This workflow searches 13 films that contain arsenic for one whose band gap equals 0.796 eV to within 0.060 eV, calculating candidates one after another with LDA in CP2K.

Each candidate's mean nearest-neighbour distance has been calculated before, and the table below summarizes these results.

| candidate | crystal structure | film | mean nearest-neighbour distance (Å) |
|---|---|---|---|
| GaIn2As3(100) | Imm2 | 8.4 Å | 2.489 |
| Al2In2BAs5(010) | Cm | 7.9 Å | 2.308 |
| In3SbAsP(100) | Imm2 | 4.3 Å | 2.558 |
| Al3InBAs5(11-20) | R3m | 3.9 Å | 2.281 |
| BAs(110) | zinc blende | 15.3 Å | 2.027 |
| AlIn2As3(001) | – | 8 Å, In at the surface | 2.652 |
| Al3AsP2(100) | Pmn2_1 | 9.9 Å | 2.342 |
| GaTlAsP(11-20) | R3m | 6.2 Å | 2.410 |
| Mn2As2O7(110) | C2/m | 5.2 Å | 1.756 |
| Ni3Sb2As4(111) | – | 10 Å, Sb at the surface | 2.477 |
| CdGeAs2(110) | I-42d | 12.6 Å | 2.448 |
| AlSb2As3(001) | – | 8 Å, Sb at the surface | 2.571 |
| ScAsO4(110) | I4_1/amd | 4.8 Å | 1.763 |

For films that contain arsenic, a larger mean nearest-neighbour distance has mostly been found together with a smaller band gap in earlier results. The search uses this to decide which candidate to calculate next. The first calculation, for GaTlAsP(11-20), yields 0.381 eV. With the last result too low, Al3InBAs5(11-20) is chosen next for its smaller mean nearest-neighbour distance of 2.281 Å. Its calculation gives 1.439 eV. A linear estimate based on the last two results points to a mean nearest-neighbour distance of about 2.359 Å, so Al3AsP2(100), whose mean nearest-neighbour distance of 2.342 Å is nearest among those left, is calculated next. It gives 0.885 eV. The search finishes without success after three runs. The computed values, read together with the selection rule, narrow the expected mean nearest-neighbour distance to the range from 2.342 Å to 2.410 Å, and no candidate that has not yet been run lies within it. The closest of the completed calculations was for Al3AsP2(100), which gave 0.885 eV.